# Target formation energy within a set of crystals of 5 elements

Which of 9 crystals of 5 elements has a formation energy of -0.8677 eV/atom, within 0.0900 eV/atom? We calculate the formation energy for one candidate at a time, with SevenNet-0 in SevenNet. For each candidate, the volume per atom from earlier calculations is listed below.

| candidate | structure | volume per atom (Å³) |
|---|---|---|
| Rb2ZnSeSO6 | R-3m | 15.9 |
| Zr3HfAlInN2 | P3m1 | 17.0 |
| SrYCuAgO5 | P4mm | 13.9 |
| Sc2BiSbTe4Se2 | Pm | 33.6 |
| SrHf2Si6PbO18 | P312 | 14.0 |
| HfTiTaNbN4 | P2 | 10.8 |
| BaSrHfTiO6 | Pmmm | 13.6 |
| K2Li8TaNbO10 | P1 | 11.4 |
| SrLaAgTeO6 | F-43m | 14.5 |

For crystals of 5 elements, earlier results link a larger volume per atom mostly to a higher formation energy. The next candidate is chosen accordingly.

BaSrHfTiO6 comes first and gives -3.2699 eV/atom. Below target. The next candidate, Sc2BiSbTe4Se2, has a larger volume per atom of 33.6 Å³ and gives -0.7624 eV/atom. The result is above the target, so the next candidate has a smaller volume per atom. Zr3HfAlInN2, at 17.0 Å³, gives -1.1008 eV/atom. With all three runs done, the search has not reached its target of -0.8677 eV/atom. The volume per atom sought should fall between 17.0 Å³ and 33.6 Å³, as the results and the search rule indicate, but the untried candidates all lie outside that range. The closest value, -0.7624 eV/atom, belongs to Sc2BiSbTe4Se2.